## Selection from crystals that contain arsenic on the basis of minimum direct gap

The aim was to find which of 9 crystals that contain arsenic has a minimum direct gap of 0.46 eV to within 0.04 eV. Candidates were calculated one after another with VASP 6.6.1 at the N12 level. The candidates are listed below together with their known mean atomic mass.

| candidate | structure | mean atomic mass (u) |
|---|---|---|
| AlGaInAs3 | P3m1 | 73 |
| Zn2Si2As3P | C2 | 55 |
| Ga2In2AsP3 | Pmm2 | 67 |
| Zn2Sn2As3P | C2 | 78 |
| Al3BiAs2 | Imm2 | 73 |
| MgGeAs2 | I-42d | 62 |
| GaAs | wurtzite | 72 |
| GaAs | zinc blende | 72 |
| Al3As2P | Imm2 | 44 |

The choice of the next candidate was based on earlier results for crystals that contain arsenic, according to which a higher mean atomic mass is mostly accompanied by a smaller minimum direct gap.

The first candidate was Al3As2P, for which a minimum direct gap of 1.63 eV was obtained.

This result is too high, so a crystal with a higher mean atomic mass was chosen next: GaAs (wurtzite), whose mean atomic mass is 72 u. It gave 0.49 eV.

This crystal matches the target of 0.46 eV within the tolerance and was accordingly taken as the result of the search.